The task is to find which of 13 crystals that contain sodium has a maximum zone-centre phonon frequency without LO shift of 198 cm⁻¹, within 40 cm⁻¹. The maximum zone-centre phonon frequency without LO shift is calculated for one candidate at a time with PBEsol in GPAW 26.7.0.

Earlier calculations provide the volume per atom for every candidate, as given in the following table.

```
candidate	volume per atom (Å³)
Rb2NaBiF6 (P4/mmm)	19.2
NaLi3H4 (Pmmm)	9.5
NaSn3 (Cu3Au type)	25.5
NaSrHg2 (Heusler)	27.7
NaScO2 (R-3m)	11.6
NaCaAs (P4/nmm)	29.6
NaLiSe (P4/nmm)	21.7
Na2Te (antifluorite)	31.7
NaN3 (R-3m)	14.4
RbNa2BiI6 (Fm-3m)	52.0
NaMgCuTe2 (P-4m2)	27.1
KNaAl2Ge2 (P4mm)	23.5
CsNaF2 (R-3m)	18.8
```

Previous results for crystals that contain sodium point to an opposing tendency, namely that a larger volume per atom mostly accompanies a lower maximum zone-centre phonon frequency without LO shift. This informs the choice.

First, NaLiSe was calculated, giving 370 cm⁻¹. The result exceeds the target. The next candidate is therefore NaSn3, whose volume per atom is larger at 25.5 Å³. Its result was 171 cm⁻¹. The result matches the target of 198 cm⁻¹, so this is the crystal that was looked for. The search took two runs.